## Screening crystals of space group P3m1 for a target maximum zone-centre phonon frequency without LO shift

There are 9 crystals of space group P3m1 to choose from. The aim is a maximum zone-centre phonon frequency without LO shift of 236 cm⁻¹, within 5 cm⁻¹. Candidates are calculated one after the other with GFN1-xTB in tblite 0.8.0. We know the mean atomic mass of each candidate in advance. The table shows these values.

| candidate | mean atomic mass (u) |
|---|---|
| In6SbAs5 | 98.8 |
| Ge11Pb | 83.8 |
| In6SbP5 | 80.5 |
| SiGe4Sn3 | 84.3 |
| Ga3AsP2 | 57.7 |
| Ga6SbAs5 | 76.2 |
| Ga2In2SbAs3 | 89.5 |
| Al6SbAs5 | 54.9 |
| Ge11Sn | 76.5 |

For crystals of space group P3m1, earlier results link mean atomic mass and maximum zone-centre phonon frequency without LO shift. When the mean atomic mass is higher, the maximum zone-centre phonon frequency without LO shift is mostly lower. This guides the search.

1. The first crystal tried is Ge11Sn. The result is 242 cm⁻¹.
2. The value is too high. We therefore choose a crystal with a higher mean atomic mass. That crystal is In6SbP5, with 80.5 u. It gives 352 cm⁻¹.
3. In6SbP5 did not bring the value closer to the target. The rule of thumb fails in this case. So the mean atomic mass does not settle everything. We go on with the search. Since the result is too high, the next candidate has a higher mean atomic mass. It is Ga2In2SbAs3, whose mean atomic mass is 89.5 u. The calculation gives 249 cm⁻¹.
4. The result is too high. The search moves to a higher mean atomic mass. The next candidate is In6SbAs5, at 98.8 u. It yields 237 cm⁻¹.

The result lies within the tolerance. So this is the crystal sought.